For ScTaPb2O6 (Pmm2), the goal is a strain normal to the plane of 0.693 % within 0.100 %, and PBEsol calculations in CP2K are used to find the biaxial strain in the (001) plane that achieves it. Because the runs could be performed only at -1, -0.5, +0.5 and +1 %, the search for the wanted value is restricted to these settings.

A first calculation at -1 % gives 1.472 %. The value so far was too high. Because a crystal that is stretched in a plane usually gets thinner across it, the next run used -0.5 %, which gave 0.627 %. The value is therefore acceptable, and the search concludes after two runs in total.